## Co (fcc): volume per atom as controlled by share of Co replaced by Cu

Target: a volume per atom of 12.2 Å³ ± 0.1 Å³ for Co (fcc). The setting varied is share of Co replaced by Cu, and each run is an RPBE calculation in VASP 6.6.1. The available settings are limited to 0, 25, 50, 75 and 100 %.

The first run, at 25 %, gives 11.5 Å³. Being too low, the first result leaves the direction open. A second run at 50 % returns 11.9 Å³. On a straight-line estimate the target falls at about 69 %, so the next run is at the nearest setting, 75 %. It gives 12.2 Å³. The value is accepted, being within the tolerance, and the search ends.